## A search of crystals that contain indium for a specified effective electron mass

Which of 10 crystals that contain indium has an effective electron mass of 0.14 mₑ, within 0.01 mₑ? We calculated the effective electron mass with TPSS in VASP, one candidate at a time. These calculations were performed on structures relaxed earlier with r2SCAN. The minimum direct gap of each candidate, known from earlier calculations, is listed in the following table.

```
candidate	minimum direct gap (eV)
LaMgInO4 (I4mm)	1.793
Sr2In2O5 (Ima2)	1.131
InBO3 (R-3c)	3.469
Al2In3Sb5 (C2)	0.519
Sc2Al3InN6 (Cm)	2.075
In2O3 (Pbcn)	1.036
YSc2InN4 (Cmmm)	0.810
ScAlIn2N4 (I-4m2)	1.210
Al3InO6 (Cm)	3.635
Al5InSb5As (Cm)	0.744
```

The choice of candidates was guided by earlier results for crystals that contain indium, in which a larger minimum direct gap mostly goes with a larger effective electron mass.

We began with LaMgInO4, for which the effective electron mass is 0.28 mₑ.

To lower the result, we selected a crystal with a smaller minimum direct gap: Al5InSb5As, at 0.744 eV. Its calculation yields 0.10 mₑ.

Linear estimation from the two most recent results points to a minimum direct gap of about 0.977 eV. Among the remaining crystals, In2O3, with 1.036 eV, is closest and gave 0.14 mₑ.

This crystal thus satisfies the target of 0.14 mₑ within the tolerance and is the one sought.